**Volume per atom of Ni (fcc) as a function of pressure**

The aim is to find the pressure at which the volume per atom of Ni (fcc) reaches 10.035 Å³, within 0.030 Å³. Calculations with r2SCAN in VASP 6.6.1 are used to answer this. Runs can be carried out at 0, 3, 6 and 12 GPa, and at no other settings.

For the first run, at 0 GPa, the value obtained is 10.537 Å³. As the result is too high and pressure lowers the volume per atom, the search moves to 3 GPa. That run gives 10.394 Å³. A straight line through the last two runs reaches the target at about 10.5 GPa. The nearest available setting is 12 GPa, which gives 10.021 Å³. With this value inside the tolerance, no further runs are needed.